## Setting the maximum zone-centre phonon frequency without LO shift of BaB6 (Pm-3m) by varying the biaxial strain in the (111) plane

The question is this. At which biaxial strain in the (111) plane does the maximum zone-centre phonon frequency without LO shift of BaB6 (Pm-3m) reach 1095.57 cm⁻¹, within 5.00 cm⁻¹? Calculations with PBEsol in Quantum ESPRESSO will answer it. The choice of setting is limited. A run can be made at -1.5, 0, +1.5 and +3 % only.

We begin at 0 %. The result is 1127.70 cm⁻¹. The value is too high, but one run gives no direction. A further run at +3 % is needed. It yields 1055.78 cm⁻¹. The last two runs define a straight line. It meets the target at roughly +1.3 %. The closest setting available is +1.5 %, with a result of 1093.85 cm⁻¹. That value falls within the tolerance, and the search stops here.

For reference, the runs are listed below in the order in which they were made.

| strain (%) | max. phonon at Γ, no LO shift (cm⁻¹) |
|---|---|
| 0 | 1127.70 |
| 3 | 1055.78 |
| 1.5 | 1093.85 |